## Adjusting the strain along [1-100] under uniaxial stress to obtain a target maximum zone-centre phonon frequency without LO shift for NaCrO2 (R-3m)

To locate the strain along [1-100] under uniaxial stress giving a maximum zone-centre phonon frequency without LO shift of 557.4 cm⁻¹ (within 0.6 cm⁻¹) for NaCrO2 (R-3m), a series of PBEsol calculations was run in VASP 6.6.1. The grid of settings comprised -3, -2, -1 and 0 % only.

The initial setting was 0 %, giving 550.0 cm⁻¹.

A value that was too low came from the first run, which used an extreme setting. The remaining settings all lay on one side, so -2 % was taken next, with a result of 557.2 cm⁻¹.

The value was within the tolerance, and the search was complete after two runs.